### Searching crystals that contain phosphorus for a chosen band gap

The target is a band gap of 2.421 eV, with a tolerance of 0.060 eV. There are 16 crystals that contain phosphorus to choose from. We calculate them one at a time, with PBE+D3 in SIESTA. Each candidate has a known mean atomic mass. The following table lists them.

\begin{tabular}{lr}
\hline
candidate & mean atomic mass (u) \\
\hline
AlBPN (P-6m2) & 20.69 \\
B6P (R-3m) & 13.69 \\
K4ZnP2 (R-3m) & 40.53 \\
Al4PN3 (P-43m) & 22.62 \\
MgSiP2 (I-42d) & 28.58 \\
Al4SbAsP2 (P-42m) & 45.82 \\
Al5As3P2 (R3m) & 42.16 \\
In3As2P (P3m1) & 87.55 \\
Ga2In2SbP3 (Cmm2) & 72.97 \\
NaZnP (P4/nmm) & 39.78 \\
In6Sb2As3P (P31m) & 99.02 \\
MgZnPI (P3m1) & 61.89 \\
LiCdP (half-Heusler) & 50.11 \\
ZnGeAsP (I2\_12\_12\_1) & 60.98 \\
AlIn2P3 (P3m1) & 58.26 \\
Ag3PO3 (R3c) & 57.51 \\
\hline
\end{tabular}

Earlier work on crystals that contain phosphorus gives us a hint. If the mean atomic mass is higher, the band gap is mostly smaller. We follow this hint when choosing.

1. Let us begin with LiCdP. Its band gap is 0.787 eV.
2. This falls short of the target. Next we look for a lower mean atomic mass. We take B6P, whose mean atomic mass is 13.69 u. It yields 2.446 eV.

This crystal is the one we wanted. The search ends after two runs.